The aim is to find the share of In replaced by Ga at which the lattice parameter a of ScInN2 (P3m1) reaches 3.4351 Å, to within 0.0090 Å. The lattice parameter a is calculated with MACE-MPA-0 in MACE 0.3.16. Calculations are available only at the following settings: 0, 33.3, 66.7 and 100 %.

The first run, at 33.3 %, gives 3.4984 Å. This is too high, and one run does not show which way to move, so a second run is made at 66.7 %. It gives 3.4389 Å. This value is acceptable, being within the tolerance, and the search concludes with two runs in all.